Determination of the biaxial strain in the (0001) plane that yields a prescribed density in Te (P3_121)

A sequence of runs with PET-OMat-S in UPET is carried out to identify the biaxial strain in the (0001) plane at which the density of Te (P3_121) equals 6.027 g/cm³ within 0.009 g/cm³. The settings considered here are restricted to -1, 0, +1 and +2 %.

A first calculation at -1 % gives 6.094 g/cm³.

It is known that stretching a crystal usually lowers its density. With the current value too high, the calculation was therefore repeated at 0 %, which yielded 6.023 g/cm³. The target is thus reached within the tolerance, and the search was completed after two runs.